The biaxial strain in the (10-10) plane at which Ge (P6_3/mmc) reaches a chosen volume per atom

The volume per atom of Ge (P6_3/mmc) depends on the biaxial strain in the (10-10) plane, and the task is to find the setting at which it equals 24.59 Å³ within 0.03 Å³. All calculations use GFN1-xTB in tblite 0.8.0. It should be kept in mind that the runs are restricted to the settings 0, +0.75, +1.5 and +2.25 %.

The initial run is made at 0 % and gives 24.38 Å³.
Stretching a crystal usually gives it more volume, as is known from physics. With the current value too low, this fixes the side on which the next setting lies, and +0.75 % was therefore run. Its result was 24.60 Å³.
With this result the target of 24.59 Å³ is met within the tolerance, and the search ends.